A search among films that contain cobalt for a given net spin moment per atom

We want to find, among 11 films that contain cobalt, one whose net spin moment per atom is 0.344 μB to within 0.080 μB. Each candidate is calculated in turn with r2SCAN in the unnamed code. The geometries were taken from an earlier relaxation with PBEsol. Below is the density of states near the Fermi level of every candidate as obtained in earlier calculations.

```
candidate	crystal structure	film	DOS within 0.2 eV of the Fermi level (states/eV per atom)
CoCu3(001)	C2/c	7.0 Å	0.463
CoRh(001)	C2/m	15.8 Å	0.948
CoS2(001)	Pa-3	8.1 Å	0.265
Fe3Co(001)	–	14 Å, Co at the surface	0.779
Co3PdRu3Si3Ge2(100)	–	14 Å, Pd at the surface	0.363
MnCo2WP2(100)	Pmn2_1	7.1 Å	0.691
MnFe2Co(110)	P4/mmm	5.9 Å	0.754
MnAl2Co(110)	–	8 Å, Al at the surface	0.453
CoNiCu(100)	I4mm	3.7 Å	0.993
AlCoCu(110)	I4mm	4.0 Å	0.672
Th2Co3NiAs4(100)	–	8 Å, Ni at the surface	0.498
```

Among films that contain cobalt, a higher density of states near the Fermi level has mostly gone together with a larger net spin moment per atom in earlier results. We use this to choose the next candidate. For Fe3Co(001), the first candidate, the calculation yields 2.444 μB. That is too high, so a crystal with a lower density of states near the Fermi level is next: CoS2(001), whose density of states near the Fermi level is 0.265 states/eV per atom. It gives 0.333 μB. This crystal therefore fulfils the search, which ends after two runs.